For GaIn3TeSe3 (Pm), we searched for the biaxial strain in the (001) plane yielding a volume per atom of 28.588 Å³ within 0.040 Å³, with each run calculated at the PET-MAD-S 1.6+D3(BJ) level in UPET 0.3.1. Runs can be carried out only at -2.25, -1.5, -0.75 and 0 %, with no intermediate settings.

Starting at −1.5 %, we obtain 28.854 Å³.

It is known that stretching a crystal usually gives it more volume. As the value reached so far is too high, the search moves to the side this points to, where −2.25 % gives 28.567 Å³.

The result lies close enough to 28.588 Å³ to fall within the tolerance, and no further runs are needed.

Interpolation between the runs places the setting for exactly 28.588 Å³ at roughly −2.195 %.